Using VASP with PBE+D3(BJ), we searched for the biaxial strain in the (0001) plane that brought the mean nearest-neighbour distance of HgCdSe2 (R3m) to 2.659 Å, within a tolerance of 0.001 Å. Only the settings -3, -2, -1 and 0 % were available for the calculations.

At -1 %, the initial run resulted in 2.650 Å.

The value obtained so far was too low. Since stretching a crystal usually moves its atoms apart, the search moved to 0 %, which gave 2.659 Å.

This met the target of 2.659 Å within the tolerance, completing the search after two runs.